The transverse speed of sound is calculated with GFN1-xTB in tblite for one candidate at a time, until one of 11 crystals of space group F-43m gives 5.504 km/s within 0.100 km/s.

For each candidate, the known mean atomic mass is given in the following table.

| candidate | mean atomic mass (u) |
|---|---|
| Si7PbC8 | 31 |
| Al6GaBP8 | 31 |
| MgZnGa4O8 | 35 |
| TiSi4GeN8 | 25 |
| Si5SnN8 | 27 |
| MgGa4CdO8 | 39 |
| HfSi5N8 | 31 |
| ZrSi5N8 | 25 |
| HfSi4GeN8 | 34 |
| ZrSi4GeN8 | 28 |
| TiSi5N8 | 21 |

For crystals of space group F-43m, earlier calculations indicate that the transverse speed of sound is mostly lower where the mean atomic mass is higher. Candidates are selected with this in mind.

For Si5SnN8, the first candidate, the transverse speed of sound comes out as 5.321 km/s. The result is too low. TiSi4GeN8, whose mean atomic mass is lower at 25 u, follows and gives 5.476 km/s. This crystal is therefore the one that was sought, and the search ends.